Using SevenNet-0 in SevenNet, we look for the strain along [100] under uniaxial stress that brings the volume per atom of Mg2ZnO3 (I4/mmm) to 9.75 Å³, within 0.01 Å³. Any answer must be taken from the settings that can actually be run, which are -1.6, -0.8, 0, +0.8 and +1.6 %.

At 0 %, the first value obtained is 9.83 Å³.

The value so far is too high. Since stretching a crystal usually gives it more volume, the next run moves to -1.6 %, which gives 9.75 Å³.

That is close enough to the target of 9.75 Å³, and the search stops after two runs.